Problem: find the strain along [001] under uniaxial stress for which the minimum direct gap of MgZn5S6 (Cm) equals 3.68 eV within a tolerance of 0.01 eV. Calculations use GLLB-SC in GPAW. Before the calculations, each structure was relaxed using PBE. Consider only 0, +1, +2 and +3 %, since runs at any other setting are not possible here.

Start with 0 %. The result is 3.77 eV. At the outermost setting the value is too high. The remaining candidates all lie on one side, and the next is +1 %. This run gives 3.73 eV. A linear estimate based on the last two runs gives about +2.2 %. At +2 %, the nearest available setting, the result is 3.68 eV. The tolerance is satisfied, and the search is complete.